### Exercise: choosing among crystals that contain fluorine by minimum direct gap

Problem: 10 crystals that contain fluorine are candidates for a minimum direct gap of 2.6 eV, within 0.2 eV. We calculate them one by one with PBEsol in VASP 6.6.1.

Below, formation energy for each candidate, taken from earlier calculations.

```
candidate,structure,formation energy (eV/atom)
Cs2NaInF6,Fm-3m,-2.771
KSnF3,cubic perovskite,-2.390
AlAuF4,Cmmm,-2.325
SrZnPF,P4/nmm,-1.925
BaHgCl2F2,R-3m,-1.894
BaAuTeF,P4/nmm,-1.902
NaCdCO3F,P-6m2,-1.715
MgHF,P4/nmm,-1.770
Ca2PF,P-3m1,-1.866
LiTlGeF6,F-43m,-2.460
```

Guide: in earlier results for crystals that contain fluorine, the minimum direct gap is mostly smaller where the formation energy is higher. The search begins with BaAuTeF, giving 0.6 eV. This is too low, so a crystal with a lower formation energy comes next: KSnF3, with a formation energy of −2.390 eV/atom. It gives 1.5 eV. Since the value is too low, Cs2NaInF6 follows, its formation energy being lower at −2.771 eV/atom. It yields 5.5 eV. The last two results, on a straight line, meet the target at a formation energy of about −2.495 eV/atom. Nearest among those left: LiTlGeF6, −2.460 eV/atom, giving 4.7 eV. Solution. To reach 2.6 eV, the wanted crystal would need a formation energy between −2.460 eV/atom and −2.390 eV/atom, as follows from the results and the search rule. No untried candidate falls in this interval, and the search closes here. The closest value obtained was 1.5 eV, for KSnF3.